The question here is which share of Cd replaced by Zn gives CdTe (zinc blende) a volume per atom of 32.8 Å³, within 0.3 Å³, and we settled it with LDA calculations in the unnamed code. The available runs are restricted to 0, 25, 50, 75 and 100 %, and intermediate settings were not computed.

The search began at 25 %, where the value is 31.3 Å³. That falls short of the target. To learn which way to move, we ran a second calculation at 75 %, with a result of 28.4 Å³.

The value moved away from the target, and the next run was therefore at 0 %, on the opposite side. It gives 32.9 Å³. The target, 32.8 Å³, is thus reached within the tolerance after three runs, and the search ends. Interpolated between the calculated points, the value would be exactly 32.8 Å³ at around 1.6 %.